Search over biaxial strain in the (001) plane for a target band gap of SiO2 (rutile)

Which biaxial strain in the (001) plane gives SiO2 (rutile) a band gap of 7.99 eV, to within 0.02 eV? This is determined by calculations with PBE0@PBE in GPAW 26.7.0. The crystal structures had been relaxed beforehand with PBEsol. The choice of setting is restricted to -0.75, 0, +0.75 and +1.5 %.

The search begins at 0 %, which gives 8.26 eV.

This is above the target. One run does not show which way to go, so a second run is made at +0.75 %. It gives 8.13 eV.

From the last two runs, a linear estimate gives roughly +1.56 %. The closest setting that can be used is +1.5 %. It yields 8.00 eV.

That meets the target of 7.99 eV. Search complete.